The formation energy of Si5Ge3Sn2 (Imm2) is to be brought to 0.18 eV/atom, within 0.04 eV/atom, by adjusting the share of Ge replaced by C. Each run is a PBEsol calculation in VASP. Results can be obtained at 0, 33.3, 66.7 and 100 % and at no other setting.

The initial run is made at 33.3 % and gives 0.30 eV/atom.

The value exceeds the target. As one run does not reveal the direction, 0 % is tried next, giving 0.09 eV/atom. The target of 0.18 eV/atom lies between the results for 0 % and 33.3 %, which are neighbouring settings, but neither falls within the tolerance. The closer of the two is 0 %, at 0.09 eV/atom. A linear interpolation between them reaches the target at about 14 %.